Worked exercise: from a list of 12 crystals of space group I-4m2, identify one with a volume per atom of 28.153 Å³, give or take 0.700 Å³. The calculations use LDA in VASP and are done one by one.

The mean atomic mass of each candidate is already known and is given in the table below.

| candidate | mean atomic mass (u) |
|---|---|
| In2CuAsTe2 | 103.88 |
| Zn4CdTe5 | 101.19 |
| GeBiSbSe4 | 102.75 |
| ZrSeSN2 | 46.05 |
| GaGeSbS4 | 56.05 |
| ZrHfO4 | 55.62 |
| Si5Ge | 35.51 |
| HfGe2SnO8 | 47.54 |
| Mg2CdHg2S5 | 72.25 |
| GeSb2Te4 | 118.08 |
| GaIn2As3 | 87.35 |
| HfWO4 | 71.05 |

We are guided by earlier results for crystals of space group I-4m2: within this group, a higher mean atomic mass mostly goes with a larger volume per atom. Starting with HfGe2SnO8, the calculation gives 11.409 Å³. Since the value is too low, we choose In2CuAsTe2, with a higher mean atomic mass of 103.88 u, and obtain 28.378 Å³. With this result we have found the crystal sought, and the search ends.